LuTaO4 (P-4m2): volume per atom against pressure

Runs with PBE in CP2K are used to find the pressure at which LuTaO4 (P-4m2) reaches a volume per atom of 11.17 Å³. A deviation of up to 0.03 Å³ is accepted. The runs are limited to 0, 3, 6 and 12 GPa.

The first run, at 0 GPa, gives 11.36 Å³. The current value is too high. The next setting follows from physics, because pressure lowers the volume per atom. We choose 6 GPa. It yields 10.99 Å³. The last two runs, joined by a straight line, hit the target near 3.1 GPa. The closest available setting is 3 GPa, which gives 11.16 Å³. The tolerance is met, so the search ends. It took three runs in total.